Search for the share of Sn replaced by Ge that gives VSnH (P-6m2) the wanted lattice parameter c

At which share of Sn replaced by Ge does the lattice parameter c of VSnH (P-6m2) reach 3.5502 Å, within 0.0300 Å? This was determined with PBE calculations in GPAW. At 0, 25, 50, 75 and 100 %, and at no other setting, runs could be performed.

At 75 %, the initial value is 3.6632 Å. One value that is too high does not indicate how the setting should change, so 25 % is tried next and gives 3.9907 Å. A straight line through the last two runs reaches the target at about 92 %. The nearest available setting is 100 %, which gives 3.5392 Å. That is close enough to 3.5502 Å, and the search concludes after three runs.